The task is to find which of 11 crystals that contain sulfur has an effective electron mass of 0.24 mₑ, within 0.02 mₑ. The effective electron mass is calculated for one candidate at a time, with r2SCAN in the unnamed code. Earlier calculations supply the band gap. The table gives it for every candidate.

```
candidate           band gap (eV)
Mg2CdSeS2 (Cmc2_1)          2.950
GeS2 (I-42d)                2.966
GaCuS2 (R-3m)               0.819
Zn3TeS2 (P3m1)              0.767
LiIn2CuS4 (I-4)             1.149
BaHfS3 (P6_3/mmc)           0.476
Li3PSe2S2 (Fmm2)            2.201
LiAlS2 (P6_3/mmc)           2.408
Cu2GeSe2S (Cmc2_1)          0.305
Hf3SnS8 (P2)                0.522
ScInS2 (P6_3/mmc)           0.672
```

Earlier results cover crystals that contain sulfur. In them, a larger effective electron mass usually accompanies a larger band gap. That trend guides which candidate comes next.

GeS2 is calculated first. Its effective electron mass is 0.87 mₑ. The result is above the target. So a crystal with a smaller band gap comes next: Cu2GeSe2S, at 0.305 eV. It yields 0.07 mₑ. The last two results define a straight line. It reaches the target at a band gap of roughly 0.870 eV. GaCuS2, at 0.819 eV, is the nearest remaining crystal. It yields 0.31 mₑ. A linear estimate from the last two results points to a band gap near 0.669 eV. The closest candidate left is ScInS2, with 0.672 eV. Its result is 0.41 mₑ. With ScInS2, the result drifted away from the target. So the band gap is only a rough guide. The search goes on. Since the result is above the target, we look for a smaller band gap. BaHfS3, at 0.476 eV, gives 0.23 mₑ. That is the crystal looked for. No further candidates are needed.